Thickness of a film with (100) faces as a control parameter for the ionisation energy of TiO2 (P4_2/mnm)

This section determines the thickness of a film with (100) faces at which the ionisation energy of TiO2 (P4_2/mnm) equals 7.886 eV to within 0.020 eV, using PBEsol calculations in SIESTA. Calculations can be carried out only at 4.6, 6.9, 9.2 and 11.5 Å.

The initial run is made at 9.2 Å and yields 7.566 eV.

The first result lies below the target, but the direction in which to proceed cannot be inferred from one run. At 6.9 Å, the value is 7.676 eV.

Since the last step moved towards the target without reaching it, the setting is advanced further, to 4.6 Å, where the value is 7.886 eV.

The result is within the tolerance, so the search is complete after three runs.